**A search among crystals of space group P3m1 for a given minimum optical phonon frequency**

This section reports on a search among 15 crystals of space group P3m1 for one with a minimum optical phonon frequency of 22 cm⁻¹, with a tolerance of 4 cm⁻¹. Each candidate is calculated in turn with PBEsol in Quantum ESPRESSO.

For each candidate, the bulk modulus has been determined in earlier calculations. These values are as follows.

| candidate | bulk modulus (GPa) |
|---|---|
| Hg3TeS2 | 51.2 |
| Cd2TeSe | 45.7 |
| CdGeN2 | 129.3 |
| AlInAsP | 69.4 |
| ZnBeHgTe3 | 49.4 |
| Zn2BeSeS2 | 77.9 |
| ZnCd3Te4 | 43.1 |
| Al4SbAs3 | 66.2 |
| Mg3Te2S | 40.8 |
| Al2SbAs | 60.9 |
| GaBSbP | 91.9 |
| MgZn2CdO4 | 127.1 |
| YScN2 | 141.0 |
| Al4Sb3As | 56.9 |
| HfMoSi | 157.3 |

For crystals of space group P3m1, a higher bulk modulus has mostly been accompanied by a higher minimum optical phonon frequency in earlier results. This relation is used to direct the search.

The search started from Al2SbAs, for which the calculated minimum optical phonon frequency is 53 cm⁻¹. The result lies above the target. Accordingly, ZnCd3Te4 was selected, whose bulk modulus of 43.1 GPa is lower. Its calculation yielded 24 cm⁻¹. The result matches the target of 22 cm⁻¹, so this is the crystal that was looked for.